**Locating a crystal with a chosen elastic constant C44 among crystals that contain sodium**

Aim of this experiment: find, among 13 crystals that contain sodium, one with an elastic constant C44 of 17.20 GPa (tolerance 2.00 GPa). Method: MACE-MPA-0 in MACE 0.3.16, one candidate after the other. The following table gives, for each candidate, the mean nearest-neighbour distance as found in earlier calculations.

```
candidate       structure  mean nearest-neighbour distance (Å)
Na2Li2TaNb3O12         R3                                 1.98
Na3LiNb4N8           R-3m                                 2.22
Na2Li2SO             R-3m                                 2.41
NaLaTa2O6           Fm-3m                                 2.18
Na3CuI4             P-43m                                 2.83
Na2Li2Ta3NbO12         R3                                 1.99
Ba4NaBi3O          I4/mcm                                 2.92
NaGa3               Fm-3m                                 2.98
NaLaO2           I4_1/amd                                 2.44
Na6IClO2           P4/mmm                                 2.53
NaEuGa6            P4/mmm                                 3.02
Na4RhO4              I4/m                                 2.10
NaGa6Pd            P4/mmm                                 2.66
```

The choice is guided by earlier results for crystals that contain sodium. In those, crystals with a larger mean nearest-neighbour distance mostly show a lower elastic constant C44. We begin with NaLaO2. Result: 42.58 GPa. The result is above the target. We therefore choose a candidate with a larger mean nearest-neighbour distance, namely NaGa3 (2.98 Å), and obtain 3.78 GPa. Joining the two latest results by a straight line, we expect the target near a mean nearest-neighbour distance of 2.79 Å. We take Na3CuI4, whose mean nearest-neighbour distance of 2.83 Å is nearest, and obtain 3.73 GPa. Against expectation, the value for Na3CuI4 moved away from the target. We keep in mind that the mean nearest-neighbour distance is only a rough guide and carry on. Since we are below the target, we move to a smaller mean nearest-neighbour distance. Na6IClO2, at 2.53 Å, gives 21.33 GPa. Linear estimate from the last two points: a mean nearest-neighbour distance of about 2.60 Å. The closest remaining candidate is NaGa6Pd, at 2.66 Å, and it yields 17.19 GPa. The search is complete: this is the crystal we were after, found after five runs.